# Determination of the strain along [100] under uniaxial stress at which NiO (P4_2/mmc) attains a specified uniaxial stress

The aim is a uniaxial stress of 5.31 GPa (tolerance 0.50 GPa) for NiO (P4_2/mmc), to be reached by adjusting the strain along [100] under uniaxial stress. All runs are carried out with the unnamed code at the r2SCAN level. Runs are limited to the following settings: -2, -1, +1 and +2 %.

Starting at -2 %, the calculation yields -5.57 GPa.
So far the value is too low. It is known that more stretching needs more tensile stress, and the search is therefore moved to +1 %, where 2.70 GPa results.
On a straight line through the last two results the target lies near +1.9 %. This is approximated by +2 %, which gives 5.25 GPa.
With this result inside the tolerance, the search is complete after three runs.